**Minimum direct gap as a selection criterion for crystals that contain tin**

Which of 11 crystals that contain tin has a minimum direct gap of 1.183 eV, within 0.100 eV? The minimum direct gap is calculated for one candidate at a time with mBJ in VASP. The geometries were taken from an earlier relaxation with r2SCAN+rVV10.

The known mean atomic masses of the candidates are as follows.

| candidate | structure | mean atomic mass (u) |
|---|---|---|
| GeSnPb2F8 | P4mm | 63 |
| GeSnTeSe | Pmc2_1 | 99 |
| GeSnO2 | P4mm | 56 |
| MgSnO2 | P4mm | 44 |
| Sn8TeO7 | Cm | 74 |
| ZnSnO2 | P4mm | 54 |
| Sr2GeSnF8 | P4mm | 43 |
| SnSe | Cmcm | 99 |
| Ca2GeSnF8 | P4mm | 35 |
| CdSnO2 | P4mm | 66 |
| Sn8TeS7 | Cm | 81 |

In earlier results for crystals that contain tin, those with a higher mean atomic mass have mostly shown a smaller minimum direct gap. The search makes use of this.

For SnSe, the first candidate, the minimum direct gap comes out at 0.712 eV. With the result below the target, Sn8TeS7 follows, having a mean atomic mass of 81 u, which is lower. Its result is 1.185 eV. As the value meets the target of 1.183 eV within the tolerance, the search ends with this crystal.